Finding the biaxial strain in the (111) plane that gives Na2MoO4 (spinel) a chosen strain normal to the plane

We want to know at which biaxial strain in the (111) plane the strain normal to the plane of Na2MoO4 (spinel) reaches 0.89 %, within 0.10 %. We answer this with PET-MAD-S 1.6 calculations in UPET. Runs are available at -1.5, -0.75, +0.75 and +1.5 % and at no other settings.

We begin at +0.75 % and obtain -0.62 %. The value obtained so far is too low. Since a crystal that is stretched in a plane usually gets thinner across it, the next run uses -1.5 %, which gives 1.30 %. At -0.75 %, the available setting closest to the linear estimate of -1.02 % from the last two runs, the result is 0.65 %. No setting reaches the target of 0.89 %. It lies between the results for the neighbouring settings -1.5 % and -0.75 %, but neither is within the tolerance. The closest is -0.75 %, with 0.65 %. A straight line between the two results would reach the target at about -1.03 %.